Selection of a crystal by refractive index from crystals of two elements

Which of 11 crystals of two elements comes to a refractive index of 2.106, within 0.040, was determined through successive r2SCAN calculations in the unnamed plane-wave code, one candidate per run.

The table below lists the candidates together with their minimum direct gap, taken from earlier calculations.

| candidate | structure | minimum direct gap (eV) |
|---|---|---|
| HfO2 | Pbcn | 5.3 |
| Mg3N2 | R-3c | 1.8 |
| SnO2 | C222_1 | 2.8 |
| GaN | zinc blende | 2.2 |
| CaF2 | P-62m | 7.9 |
| TiO2 | Pbcn | 3.1 |
| SrO | P6_3/mmc | 3.0 |
| HfS2 | P2_1/c | 1.5 |
| SiO2 | P6_222 | 6.5 |
| ZrO2 | C2/m | 5.2 |
| AcI3 | P6_3/m | 3.3 |

In earlier results for crystals of two elements, the refractive index mostly falls as the minimum direct gap rises, and this relation guided which candidate came next.

Starting with CaF2, the calculation gives a refractive index of 1.533. The result lies below the target, and the search moves to a smaller minimum direct gap. For HfO2 (5.3 eV) the calculation yields 2.094. Its result meets the target of 2.106 within the tolerance, which identifies it as the crystal sought.